# A target elastic constant C33 among crystals that contain gallium

Which crystal, of 14 crystals that contain gallium, reaches an elastic constant C33 of 144.4 GPa, within 10.0 GPa? Candidates are calculated singly with PET-OMat-S in UPET.

Below is the formation energy for each candidate, as found in earlier calculations.

| candidate | structure | formation energy (eV/atom) |
|---|---|---|
| Ga2In3 | I4/mmm | 0.02 |
| YAlGa2N4 | P-42m | -0.85 |
| GaInN2 | P-4m2 | -0.19 |
| AlGaIn2Sb4 | I-4 | -0.12 |
| Hf3Ga3Mo2 | P6_3/mcm | -0.39 |
| ScAlGa2N4 | P-4m2 | -0.99 |
| Al2Ga3P4N | R3m | -0.42 |
| Lu5Y2GaN8 | P4/mmm | -1.61 |
| TiGaRu2 | P4/mmm | -0.58 |
| AlGa4As2P3 | R3m | -0.42 |
| Ga5As4N | R3m | -0.18 |
| Al3GaNi4 | P4/mmm | -0.58 |
| AlGaBP3 | P3m1 | -0.25 |
| Ga2PdPt | P4/mmm | -0.52 |

Earlier results for crystals that contain gallium suggest that a higher formation energy usually comes with a lower elastic constant C33. The search uses this.

The search starts with Hf3Ga3Mo2, which gives 279.4 GPa. The last result is too high. A higher formation energy points to Ga2In3 (0.02 eV/atom), which gives 46.0 GPa. Since the value is too low, AlGaBP3 is tried next for its lower formation energy of -0.25 eV/atom. It gives 228.2 GPa. A straight line through the last two results puts the target at a formation energy of about -0.13 eV/atom. AlGaIn2Sb4 comes nearest among those left, at -0.12 eV/atom, and gives 59.6 GPa. By a straight line through the two latest results, the target lies near a formation energy of -0.19 eV/atom. GaInN2, at -0.19 eV/atom, is nearest and gives 208.1 GPa. Too high. Next comes Ga5As4N, with a higher formation energy of -0.18 eV/atom. Result: 147.4 GPa. That matches 144.4 GPa within the tolerance. The search stops after six runs.